## Matching a set minimum direct gap within films with (11-20) faces that contain arsenic

We look among 14 films with (11-20) faces that contain arsenic for one whose minimum direct gap is 1.311 eV, to within 0.050 eV. Each candidate is calculated separately with LDA in GPAW.

Earlier calculations give the mean nearest-neighbour distance for each candidate, as follows.

```
candidate         crystal structure    film  mean nearest-neighbour distance (Å)
B2SbAs(11-20)                   R3m   3.5 Å                                2.011
Al2SbAs(11-20)                  R3m  14.6 Å                                2.482
In2SbAs(11-20)                  R3m   4.4 Å                                2.613
InAs(11-20)                wurtzite   4.3 Å                                2.551
CaBe2As2(11-20)               P-3m1   9.5 Å                                2.351
AlAs(11-20)                wurtzite  18.0 Å                                2.423
Ga2AsP(11-20)                   R3m   7.8 Å                                2.357
AlGaSbAs(11-20)                P3m1   4.1 Å                                2.433
BeSnAs2(11-20)                  R3m   7.9 Å                                2.307
Al2GaAsP2(11-20)               P3m1   5.9 Å                                2.349
Zn2AsBr(11-20)                  R3m   8.1 Å                                2.363
GaAlAs2(11-20)                  R3m   4.0 Å                                2.380
GaInSbAs(11-20)                 R3m   4.3 Å                                2.500
AlBAs2(11-20)                   R3m   5.5 Å                                2.069
```

In earlier results for films with (11-20) faces that contain arsenic, mean nearest-neighbour distance and minimum direct gap mostly rise together: a larger mean nearest-neighbour distance, a larger minimum direct gap. That tells us where to look.

We start with GaInSbAs(11-20), which gives 1.447 eV. Since that is too high, we pick a crystal with a smaller mean nearest-neighbour distance, namely AlGaSbAs(11-20) at 2.433 Å. It gives 1.574 eV. That is further off, although the mean nearest-neighbour distance of AlGaSbAs(11-20) pointed the other way. So the mean nearest-neighbour distance is only a guide. The search continues. Since that is too high, we pick a crystal with a smaller mean nearest-neighbour distance, namely Al2GaAsP2(11-20) at 2.349 Å. It gives 0.460 eV. The last two results, on a straight line, point to a mean nearest-neighbour distance of about 2.413 Å. AlAs(11-20) is closest with 2.423 Å and gives 1.543 eV. A straight line through the last two results puts the target at a mean nearest-neighbour distance of about 2.407 Å. Of the candidates left, GaAlAs2(11-20) comes nearest, at 2.380 Å, and gives 1.830 eV. GaAlAs2(11-20) moves us away from the target instead of toward it. The mean nearest-neighbour distance alone does not settle it. We go on searching. Since that is too high, we pick a crystal with a smaller mean nearest-neighbour distance, namely CaBe2As2(11-20) at 2.351 Å. It gives 1.331 eV. This crystal meets the condition, and the search ends here.